# Screening films that contain hafnium for a target electron affinity

Which of 8 films that contain hafnium has an electron affinity of 2.52 eV, to within 0.10 eV? To answer this, candidates are calculated one after another with PBEsol, using VASP 6.6.1. For each candidate, the band gap has been determined in earlier calculations. These values are as follows.

<table>
<tr><th>candidate</th><th>crystal structure</th><th>film</th><th>band gap (eV)</th></tr>
<tr><td>HfO2(110)</td><td>I4_1/amd</td><td>4.2 Å</td><td>2.9</td></tr>
<tr><td>HfPbO3(001)</td><td>Pnma</td><td>5.8 Å</td><td>3.6</td></tr>
<tr><td>Hf3Sn2O10(100)</td><td>–</td><td>9 Å, Sn at the surface</td><td>0.5</td></tr>
<tr><td>HfMoN2O2(001)</td><td>C2/m</td><td>13.0 Å</td><td>1.3</td></tr>
<tr><td>HfZn2SnO6(010)</td><td>P2_1/c</td><td>10.7 Å</td><td>1.8</td></tr>
<tr><td>HfPtSn2Te8(110)</td><td>–</td><td>11 Å, Hf at the surface</td><td>0.3</td></tr>
<tr><td>La2MgHfSeO5(11-20)</td><td>–</td><td>11 Å, Se at the surface</td><td>2.7</td></tr>
<tr><td>HfNiSi(110)</td><td>half-Heusler</td><td>4.0 Å</td><td>0.2</td></tr>
</table>

The choice among the candidates draws on earlier results for films that contain hafnium, in which those with a larger band gap mostly have a smaller electron affinity.

The first candidate is HfPtSn2Te8(110), whose electron affinity comes out as 4.60 eV. Since the value exceeds the target, the next candidate was chosen with a larger band gap. This is La2MgHfSeO5(11-20), at 2.7 eV, and the result was 4.14 eV. The last result is too high, so a crystal with a larger band gap was taken next: HfPbO3(001), with a band gap of 3.6 eV. It gave 1.91 eV. As the value is too low, the search moved to a smaller band gap, taking HfO2(110) (2.9 eV). The outcome was 2.47 eV. This crystal is therefore the one sought, and the search is concluded after four runs.